At which biaxial strain in the (100) plane does the mean nearest-neighbour distance of MgGeO3 (Cmcm) come to 1.9613 Å? The answer is found by calculations with CHGNet 0.3.0 in the chgnet package. A deviation of up to 0.0008 Å is accepted. Runs are possible only at the following settings: -1, -0.5, 0, +0.5 and +1 %.

A first calculation is made at 0 %. It returns 1.9542 Å.

The value so far is too low. Since stretching a crystal usually moves its atoms apart, the next setting is taken from the side this points to. That setting is +1 %. It gives 1.9613 Å.

This value lies within the tolerance. The search is complete after two runs.